# Screening crystals that contain aluminium for a crystal with a given mean nearest-neighbour distance

Which of 11 crystals that contain aluminium has a mean nearest-neighbour distance of 2.488 Å, within 0.030 Å? We answer this by calculating candidates one by one with r2SCAN in VASP.

The mean atomic mass of each candidate is already known and is listed below.

| candidate | mean atomic mass (u) |
|---|---|
| Ta2Al3Co (R-3m) | 84 |
| AlCoCu (half-Heusler) | 50 |
| AlSb (P4/mmm) | 74 |
| Al5InAs5P (Pm) | 55 |
| ScAlN2 (I-42d) | 25 |
| Ta3Al2C5 (C2/m) | 66 |
| AlB2N3 (Cmc2_1) | 15 |
| GaAl3N4 (Pmm2) | 26 |
| Al7Pt3WMo (P312) | 88 |
| Al2Ag2TeSe3 (C2) | 79 |
| Al5Ni3CuIr (P4mm) | 57 |

Earlier results for crystals that contain aluminium show that those with a higher mean atomic mass mostly have a larger mean nearest-neighbour distance. This guides the choice of the next candidate.

A first calculation for Ta2Al3Co yields a mean nearest-neighbour distance of 2.591 Å. The value lies above the target, so the next candidate should have a lower mean atomic mass. We choose AlSb (74 u) and obtain 2.720 Å. Here the rule of thumb fails: AlSb lies further from the target, which shows that the mean atomic mass is not the only factor. Since the result is too high, we move to Al5Ni3CuIr, whose mean atomic mass of 57 u is lower. Its result is 2.507 Å. For Al5Ni3CuIr we obtain 2.507 Å, which meets the target. The search needed three runs.